Calculations with MACE-MPA-0, done in MACE 0.3.16, are used to find the strain along [11-20] under uniaxial stress at which the volume per atom of YB2 (P6/mmm) comes to 12.030 Å³, within a tolerance of 0.010 Å³. For reference, the available settings are -1, 0, +1 and +2 %, and no others.

A first run is made at 0 %. The result is 11.949 Å³.

The current value is too low. From physics, stretching a crystal usually gives it more volume, so the search steps to +2 %. This gives 12.112 Å³.

A straight line through the last two runs reaches the target at about +1.0 %. The nearest available setting is +1 %, which gives 12.030 Å³.

With this, the target of 12.030 Å³ is reached within the tolerance, and no further runs are needed.

Below, the runs described in this text are set out in the order they were done.

| strain (%) | volume per atom (Å³) |
|---|---|
| 0 | 11.949 |
| 2 | 12.112 |
| 1 | 12.030 |